Target: a bulk modulus of 76.75 GPa within 5.00 GPa. Candidates: 11 crystals that contain vanadium. Calculations: PET-OMAD-S, UPET, one at a time.

The table lists the formation energy of each candidate as obtained in earlier calculations.

| candidate | formation energy (eV/atom) |
|---|---|
| VMoC (I-4m2) | -0.257 |
| TiVRe (Imma) | -0.242 |
| TaV4 (C2/m) | 0.042 |
| NbVC (P3m1) | -0.491 |
| VGe2Sb (R3m) | 0.150 |
| VSbTe4 (Pmn2_1) | -0.054 |
| TaVWP3 (Cm) | -0.819 |
| VWSi4 (C2/m) | -0.500 |
| ZrVC2 (P4/mmm) | -0.548 |
| Ti3VSi2Ge2 (Pmmm) | -0.483 |
| VSi5C6 (P-4m2) | -0.136 |

The choice is guided by earlier results for crystals that contain vanadium, in which those with a higher formation energy mostly have a lower bulk modulus.

For NbVC, the first candidate, the bulk modulus is 203.74 GPa.

The result exceeds the target. Next: TaV4, whose formation energy is higher (0.042 eV/atom). Result: 166.78 GPa.

Above the target, so the choice moves to a higher formation energy. VGe2Sb (0.150 eV/atom) gives 79.13 GPa.

This meets the target of 76.75 GPa, so the search ends with this crystal.